Choice of the biaxial strain in the (0001) plane for a prescribed density of AlBiO3 (R3m)

For AlBiO3 (R3m), the biaxial strain in the (0001) plane required for a density of 8.204 g/cm³ within 0.010 g/cm³ is located by successive PET-OMat-S runs in UPET. Calculations are available only at the following settings: 0, +0.5, +1 and +1.5 %.

The first run, at +1.5 %, gives 7.982 g/cm³. The current value is too low. Since stretching a crystal usually lowers its density, the next run uses +0.5 % and gives 8.126 g/cm³.

Taking the last two results as linear gives about −0.04 % for the target. The nearest available setting is 0 %, with 8.200 g/cm³. This lies within the tolerance, and the search ends.